## Adjusting biaxial strain in the (001) plane to reach a given volume per atom in Cd2HgS3 (I-4m2)

This search finds the biaxial strain in the (001) plane for which Cd2HgS3 (I-4m2) reaches a volume per atom of 24.329 Å³, with a tolerance of 0.060 Å³. Runs use Stillinger-Weber in LAMMPS 22 Jul 2025. Permitted settings for the runs are -2, -1, 0, +1 and +2 %. Intermediate values are not available.

Run 1 is at 0 %: 24.933 Å³. The current value is too high, and stretching a crystal usually gives it more volume. The search therefore moves to -2 %. The result there is 24.361 Å³. This is close enough to 24.329 Å³. The search is complete.